**The biaxial strain in the (100) plane at which Cd3Te2Se (C222) attains a prescribed volume per atom**

The aim is to find the biaxial strain in the (100) plane at which the volume per atom of Cd3Te2Se (C222) reaches 29.398 Å³ within 0.060 Å³. Each run uses PBE in CP2K. Only the settings -4.5, -3, -1.5 and 0 % are available for calculation.

A first calculation at 0 % gives 30.572 Å³. The last result was too high. The relevant physical fact is that stretching a crystal usually gives it more volume. Accordingly, −3 % was chosen next. This run gave 29.756 Å³.

Drawing a straight line through the last two runs gives about −4.3 %. At −4.5 %, the nearest available setting, the result is 29.382 Å³. The target is met within the tolerance. The search ends with this run.

The runs described above are summarized below in the order in which they were performed.

| strain (%) | volume per atom (Å³) |
|---|---|
| 0 | 30.572 |
| −3 | 29.756 |
| −4.5 | 29.382 |